Runs with r2SCAN in VASP 6.6.1 are used to find the pressure at which RuGe (P2_13) reaches a volume per atom of 14.092 Å³. A deviation of up to 0.020 Å³ is accepted. Calculations are available only at 0, 1.5, 3 and 6 GPa.

A first calculation at 0 GPa yields 14.319 Å³. A result that is too high calls for a change of setting. The change is chosen because pressure lowers the volume per atom. 3 GPa is taken next. It yields 14.101 Å³. The tolerance is met. The search took two runs in total.